**Finding the strain along [0001] under uniaxial stress at which Ga3InO6 (R3) reaches a target density**

The question here is at which strain along [0001] under uniaxial stress the density of Ga3InO6 (R3) reaches 6.741 g/cm³, within 0.004 g/cm³. Calculations with PBEsol in VASP 6.6.1 are used to answer it. Within this work, runs are possible at -2.25, -1.5, -0.75 and 0 % and at no other settings.

With 0 % as the first setting, the result is 6.686 g/cm³. It is known that stretching a crystal usually lowers its density. With the present value too low, the next run therefore uses -1.5 %, which yields 6.740 g/cm³. With this value inside the tolerance, the search is complete after two runs.